### Finding a crystal with a wanted minimum direct gap among crystals of space group Pm that contain sulfur

We calculate the minimum direct gap of 13 crystals of space group Pm that contain sulfur with LDA in CP2K 2026.2, one candidate at a time, until one comes within 0.1 eV of 1.6 eV.

Earlier calculations give the formation energy of all candidates, collected in the following table.

```
candidate	formation energy (eV/atom)
Mo4Te7S	-0.303
Ge6Te2Se3S	-0.176
Ga4TeSeS2	-0.492
Al4Te2SeS	-0.587
In4SeS3	-0.604
In8Se7S	-0.510
Pb6Te2Se3S	-0.470
Sb4Se3S3	-0.271
Ga8Se7S	-0.590
Ga4Te2SeS	-0.474
In4Te2SeS	-0.426
Bi2Sb2Te2Se3S	-0.207
Al4TeSeS2	-0.672
```

Earlier results for crystals of space group Pm that contain sulfur show that those with a higher formation energy mostly have a smaller minimum direct gap. This guides which candidate to try next.

The first candidate is In8Se7S, and its minimum direct gap comes out at 0.3 eV. We need to go up, so we try Al4TeSeS2, whose formation energy of −0.672 eV/atom is lower. The calculation gives 1.6 eV. That matches 1.6 eV within the tolerance, so this crystal is the one, found after two runs.